### The lattice parameter a of Pb6SeS5 (C2/m) as a function of pressure

Calculations with PET-OMAD-S, done in UPET, are used to find the pressure at which the lattice parameter a of Pb6SeS5 (C2/m) comes to 12.776 Å, within a tolerance of 0.030 Å. For reference, the available settings are 0, 2, 4 and 8 GPa, and no others.

The search starts at 0 GPa, with a result of 13.275 Å. So far the result is too high, and pressure usually shortens the lattice parameters. The search therefore continues with 4 GPa, and the value becomes 12.986 Å. From the last two runs, a linear estimate gives roughly 6.9 GPa. The next run is at 8 GPa, the nearest available setting, with a result of 12.767 Å. This lies within the tolerance, so the search ends after three runs.